Which of 11 crystals that contain aluminium has a band gap of 5.76 eV, within 0.20 eV? Band gap is calculated one candidate at a time with AM05 in ABINIT 10.8.3. The input structures are PBE relaxed structures. Mean atomic mass, already known, for each candidate:

```
candidate    structure  mean atomic mass (u)
YAl2N3            Pmmm                 30.82
GaAlAs2            R3m                 61.64
Ga3AlN4             Cm                 36.52
AlBiO3             R3c                 56.79
HfNbAlC          P-3m1                 77.60
AlGaPN             R3m                 35.42
YAlO3         P6_3/mmc                 32.78
AlGa3Sb2As2         Cm                 78.69
AlNO4              I-4                 17.50
AlHO2           Pmn2_1                 15.00
TiAl2Ag        Heusler                 52.43
```

The choice is guided by earlier results for crystals that contain aluminium: where the mean atomic mass is higher, the band gap is mostly smaller. Beginning with Ga3AlN4, the result is 2.25 eV. That is too low, so the next candidate has a lower mean atomic mass: AlHO2, with 15.00 u. It gives 5.67 eV. This is the crystal sought, found after two runs.